For SiBr4 (P2_1/c), the pressure is varied until the lattice parameter a is within 0.02 Å of 9.58 Å. All runs use rev-vdW-DF2 in VASP 6.6.1. The permitted settings are 0, 0.5, 1 and 1.5 GPa. No other values can be requested.

The search starts at 0 GPa, which gives 9.98 Å. The current value is too high. Since pressure usually shortens the lattice parameters, the next setting is 1 GPa, which gives 9.67 Å.

Fitting a straight line to the last two results puts the target near 1.29 GPa. The run at 1.5 GPa, the closest available setting, gives 9.57 Å. That lies within the tolerance, so no further runs are made.